I wanted to find out which of 11 films with (0001) faces had an ionisation energy of 8.3 eV, within 0.2 eV. The candidates were calculated one at a time with PBE in Quantum ESPRESSO. From earlier calculations, the band gap of every candidate was already known. These values are listed below.

| candidate | crystal structure | film | band gap (eV) |
|---|---|---|---|
| La2O3(0001) | P-3m1 | 6.2 Å | 3.83 |
| SiGe(0001) | R-3m | 6.5 Å, H-capped | 1.32 |
| ZnSnO3(0001) | R-3 | 14.3 Å | 1.72 |
| Ge15As2N18(0001) | – | 8 Å, As at the surface | 0.93 |
| Sn3N4(0001) | P6_3/m | 6.9 Å | 0.27 |
| GeO2(0001) | – | 10 Å, O at the surface | 3.27 |
| SiSn(0001) | P-6m2 | 14.1 Å, H-capped | 0.21 |
| ScAl2GaO6(0001) | – | 9 Å, Sc at the surface | 2.42 |
| LaCl3(0001) | P6_3/m | 4.4 Å | 4.53 |
| SrCdPbP2(0001) | – | 15 Å, Pb at the surface | 0.36 |
| In2S3(0001) | R-3c | 8.9 Å | 1.79 |

For films with (0001) faces, earlier results had shown that a larger band gap mostly went with a higher ionisation energy. The next candidate was chosen with this in mind. First, La2O3(0001) was calculated, giving an ionisation energy of 5.6 eV. The value was too low. The next candidate therefore had a larger band gap: LaCl3(0001), with 4.53 eV, which gave 8.3 eV. Since this was close enough to 8.3 eV, this crystal was the one looked for and the search ended after two runs.